# Matching a set minimum direct gap within a group of crystals of space group P3m1 that contain bromine

Calculations with PBE in VASP 6.6.1 search 11 crystals of space group P3m1 that contain bromine for a minimum direct gap of 1.72 eV, within 0.08 eV. One candidate is calculated at a time. Earlier calculations provide the formation energy of all candidates. They are collected in the table below.

\begin{tabular}{lr}
\hline
candidate & formation energy (eV/atom) \\
\hline
Cu2BrCl & -0.357 \\
Cs3BiSbBr9 & -1.330 \\
Ag2BrCl & -0.447 \\
K2CuBr2Cl & -1.236 \\
Li2CuBr2Cl & -1.164 \\
Zn2BrN & -0.180 \\
In2Ag4BrCl5 & -0.549 \\
Cs3SbAsBr9 & -1.247 \\
CuAgBr2 & -0.358 \\
NaAgBr2 & -1.012 \\
Na2InBr2Cl & -1.379 \\
\hline
\end{tabular}

Earlier results for crystals of space group P3m1 that contain bromine suggest a rule. A higher formation energy mostly comes with a smaller minimum direct gap. Candidates were chosen with this in mind.

The search starts with Cu2BrCl. The result is 0.45 eV. This lies below the target. A lower formation energy is needed. NaAgBr2 has −1.012 eV/atom and gives 1.70 eV. The crystal meets the condition. The search took two runs.